The question is which of 8 crystals that contain indium has an effective hole mass of 2.293 mₑ, within 0.040 mₑ. The effective hole mass is calculated with PBE in FLEUR MaX-R8.1, one candidate at a time. All calculations start from structures already relaxed with PBEsol. Here is the band gap for each candidate, taken from earlier calculations:

\begin{tabular}{lrr}
\hline
candidate & structure & band gap (eV) \\
\hline
LuAl2InO6 & R3 & 3.045 \\
Sc4InN5 & I4/m & 0.979 \\
YSc2InN4 & I-4m2 & 0.760 \\
LiInO2 & I4\_1/amd & 2.014 \\
LiInTe2 & I4/mcm & 0.404 \\
YAlIn2N4 & Pm & 0.775 \\
AlInCu2O4 & P2/m & 1.087 \\
Li2AlInSe4 & I-4 & 2.271 \\
\hline
\end{tabular}

To pick the next candidate, it helps that earlier results for crystals that contain indium show the effective hole mass mostly rising with the band gap: a larger band gap tends to mean a larger effective hole mass.

The first candidate is Sc4InN5, and its effective hole mass comes out as 0.449 mₑ.

That is too low, so a crystal with a larger band gap comes next: LuAl2InO6, whose band gap is 3.045 eV. It gives 2.266 mₑ.

It falls within the tolerance, so the crystal has been found.